Here the task is to tune the pressure until the density of NbCrN2 (R-3m) is 7.91 g/cm³, within 0.02 g/cm³. The runs are done with SevenNet-l3i5 in SevenNet. In this exercise, calculations are limited to 0, 5, 10, 15 and 20 GPa.

Our first run is at 0 GPa. The result is 7.41 g/cm³. So far the value is too low. Since pressure raises the density, the next run uses 10 GPa, which gives 7.68 g/cm³. A straight line through the last two runs reaches the target at about 18.5 GPa. The nearest available setting is 20 GPa, which gives 7.90 g/cm³. That is close enough to the target of 7.91 g/cm³, and we stop after three runs.

To keep track, every run mentioned above is listed here in the order in which it was made.

| pressure (GPa) | density (g/cm³) |
|---|---|
| 0 | 7.41 |
| 10 | 7.68 |
| 20 | 7.90 |